The aim is to identify, from 11 crystals that contain molybdenum, a crystal whose longitudinal speed of sound equals 6.90 km/s with a tolerance of 0.10 km/s. Candidates are calculated one after another with PBE in Quantum ESPRESSO 7.5.

Previously computed values of the mean nearest-neighbour distance are collected for all candidates in the following table.

```
candidate,structure,mean nearest-neighbour distance (Å)
TiMo2,I4/mmm,2.70
Al2MoO6,P4_2/mnm,1.90
SrMoO3,cubic perovskite,2.16
WMoSiC,Pmm2,2.29
Ga2MoO6,P4_2/mnm,1.94
Nb2MoCN2,P-6m2,2.20
MoSi3C4,P3m1,1.91
Ba2CaMoO6,Fm-3m,2.18
MoSb,CsCl type,2.88
BaMoO3,cubic perovskite,2.20
Ta2OsMo,Heusler,2.77
```

For crystals that contain molybdenum, earlier data suggest that the longitudinal speed of sound is mostly lower where the mean nearest-neighbour distance is larger, which is used to direct the search.

1. We begin with Al2MoO6, for which the longitudinal speed of sound is 9.02 km/s.
2. The result is above the target, so WMoSiC, with a larger mean nearest-neighbour distance of 2.29 Å, is calculated next and gives 6.23 km/s.
3. The result is below the target, so SrMoO3, with a smaller mean nearest-neighbour distance of 2.16 Å, is calculated next and gives 6.93 km/s.

This crystal thus satisfies the target, and the search ends after three runs in total.